Finding the share of S replaced by Se that gives WMoTe2S2 (single layer) a chosen mean nearest-neighbour distance

For WMoTe2S2 (single layer), the mean nearest-neighbour distance is to reach 2.542 Å, within 0.004 Å. The share of S replaced by Se needed for this is found with Stillinger-Weber calculations in LAMMPS. Runs are available only at 0, 25, 50, 75 and 100 %.

Starting at 100 %, the value is 2.601 Å. Too high a result at the end of the range leaves only one direction open. The first run gave such a result. The next run therefore uses 75 %. It yields 2.561 Å.

This is closer, but still short of the target. The next run goes on to 50 %. It gives 2.543 Å. This meets the target of 2.542 Å within the tolerance. The search is complete.